Locating a prescribed minimum direct gap among crystals that contain germanium

The aim of this search is to find which of 10 crystals that contain germanium has a minimum direct gap of 1.947 eV, within 0.100 eV. The minimum direct gap is calculated for one candidate at a time with WC in GPAW. All calculations start from structures that had previously been relaxed with PBEsol.

Each candidate's mean atomic mass, known beforehand, is given in the following table.

| candidate | structure | mean atomic mass (u) |
|---|---|---|
| GeSnO4 | Cmmm | 42.6 |
| TiGeO4 | Pmn2_1 | 30.7 |
| Si2GeN4 | P2_1/m | 26.4 |
| TiGe3O8 | C2/m | 32.8 |
| Si2Ge | I-4m2 | 42.9 |
| Ge3SnSe8 | P-4 | 80.7 |
| GeO2 | P3_221 | 34.9 |
| Si3GeC4 | P3m1 | 25.6 |
| SiGe | zinc blende | 50.4 |
| Si3GeO8 | C2/m | 23.7 |

For crystals that contain germanium, a higher mean atomic mass has mostly been accompanied by a smaller minimum direct gap in earlier results. This relation is used to direct the search. The first candidate is Si3GeO8, whose minimum direct gap comes out as 3.636 eV. The last result is too high, so a crystal with a higher mean atomic mass was taken next: SiGe, with a mean atomic mass of 50.4 u. It gave 1.528 eV. A straight line through the last two results places the target at a mean atomic mass of about 45.1 u. Of the remaining candidates, Si2Ge comes nearest, at 42.9 u, and it gave 0.512 eV. Against expectation, the value for Si2Ge lies further from the target, so the mean atomic mass cannot account for everything. The search is continued nonetheless. Because the result is too low, a candidate with a lower mean atomic mass followed, namely Si3GeC4 with 25.6 u. The calculated value is 3.219 eV. Joining the last two results by a straight line gives a mean atomic mass of about 33.7 u for the target. Among those left, TiGe3O8 (32.8 u) is nearest, and its result was 1.918 eV. This crystal is therefore the one sought, and the search is concluded after five runs.